GPAW calculations with HSE06@PBE guide the search. The target is a band gap of 5.46 eV for LiGaO2 (Pna2_1), within 0.09 eV. We vary the share of Ga replaced by Al. The geometries are those relaxed with r2SCAN, not with the method used for the values. We can run the calculation only at 0, 25, 50, 75 and 100 %.

We begin with 50 %. This gives 5.99 eV. This is above the target. We do not yet know the direction, so a second run at 25 % follows. It yields 5.45 eV. This meets the target of 5.46 eV. The search ends. Interpolation between the runs puts exactly 5.46 eV at about 25.5 %.